## Crystals of space group P-3m1 that contain silicon: search for a crystal with the required elastic constant C33

Among 13 crystals of space group P-3m1 that contain silicon, a crystal with an elastic constant C33 of 183 GPa (tolerance 7 GPa) was sought. Each candidate was calculated in turn with SevenNet-l3i5 in SevenNet 0.13.0.

From earlier calculations, the formation energy was available for every candidate:

```
candidate    formation energy (eV/atom)
CoRu2Si6                         -0.413
CdCu2SiO4                        -0.844
Cu2HgSiO4                        -0.628
FeCo2Si6                         -0.477
Zr3Mo3Si2C4                      -0.477
Mg2ZrHfSi2                       -0.230
Ta3Mo3Si2C4                      -0.317
Co2IrSi6                         -0.495
Ti3Mo3Si2C4                      -0.529
Hf3Mo3Si2C4                      -0.509
Co2RuSi6                         -0.444
Pt2Si3                           -0.453
ZnCu2SiO4                        -1.038
```

The choice was guided by earlier results for crystals of space group P-3m1 that contain silicon, among which a higher formation energy mostly went with a lower elastic constant C33. A first calculation for Cu2HgSiO4 returned 312 GPa. Since the value exceeded the target, Mg2ZrHfSi2 was chosen for its higher formation energy of -0.230 eV/atom. The result was 120 GPa. A straight line through the last two results put the target at a formation energy of about -0.361 eV/atom. Of the remaining candidates, Ta3Mo3Si2C4 came nearest (-0.317 eV/atom) and gave 231 GPa. The search was closed after three runs with no crystal found. The guiding rule and the results placed the required formation energy between -0.317 eV/atom and -0.230 eV/atom. No remaining candidate had a formation energy in that interval. The nearest value recorded was 231 GPa, for Ta3Mo3Si2C4.